For InN (zinc blende), the minimum direct gap is to be brought to 0.30 eV, within 0.05 eV, by choice of thickness of a film with (110) faces. Each run is a calculation with PBE in Quantum ESPRESSO 7.5. The calculations are restricted to the settings 3.6, 7.1, 10.7 and 14.3 Å.

First run: 7.1 Å, result 0.69 eV. Too high. To find the direction, a second run follows at 3.6 Å, with the result 1.21 eV.

Wrong direction. The next run, at 10.7 Å on the other side, gives 0.44 eV. The last step went the right way but not far enough, so the next run is at 14.3 Å, further on. It gives 0.30 eV. This meets the target 0.30 eV within the tolerance. The search ends, having taken four runs.